## Screening crystals of four elements for a target elastic constant C44

Which of 12 crystals of four elements has an elastic constant C44 of 19.38 GPa, within 2.00 GPa? The elastic constant C44 is calculated with SevenNet-l3i5+D3(BJ) in SevenNet, one candidate at a time.

For each candidate, the volume per atom from previous calculations is given in the table below.

```
candidate	volume per atom (Å³)
AlSbTeSe2 (R3m)	24.9
MgHgTeSe (R3m)	31.0
La2ScAlO6 (P4/mmm)	12.1
InBiTeSe2 (R3m)	27.8
GaInCu2O4 (P-6m2)	12.5
Al2In3As3P2 (R3m)	25.1
Ba2ZrSnO6 (P4/mmm)	14.8
NaYSn2O6 (P4/mmm)	13.0
ScGaCu2O4 (P-3m1)	11.9
ZnCd3Te2Se2 (P3m1)	30.1
BiSbTe2Se (R3m)	30.6
Zr2BrN2Cl (R3m)	18.0
```

As a guide, earlier data on crystals of four elements show that the elastic constant C44 is mostly lower for those whose volume per atom is larger.

First, ScGaCu2O4 is calculated. Its elastic constant C44 is 21.63 GPa.

This is above the target, so the next candidate has a larger volume per atom: GaInCu2O4, with a volume per atom of 12.5 Å³. It gives 24.54 GPa.

Against the rule of thumb, GaInCu2O4 moved the result away from the target. The volume per atom is therefore not the only factor, and the search goes on. Since the value exceeds the target, a crystal with a larger volume per atom is chosen next. This is Ba2ZrSnO6, at 14.8 Å³, which gives 85.82 GPa.

For Ba2ZrSnO6, the result departed from the target, in contrast to the expected trend. This shows that the volume per atom alone does not decide the result. The search continues. With the result too high, the search turns to a larger volume per atom. MgHgTeSe, with 31.0 Å³, gives 10.36 GPa.

A straight line through the last two results puts the target at a volume per atom of about 29.1 Å³. Of the remaining candidates, ZnCd3Te2Se2 comes nearest (30.1 Å³) and gives 10.77 GPa.

The value lies below the target, so InBiTeSe2, whose volume per atom is smaller at 27.8 Å³, is calculated next. It gives 19.34 GPa.

The result agrees with the target of 19.38 GPa within the tolerance. The search ends with this crystal.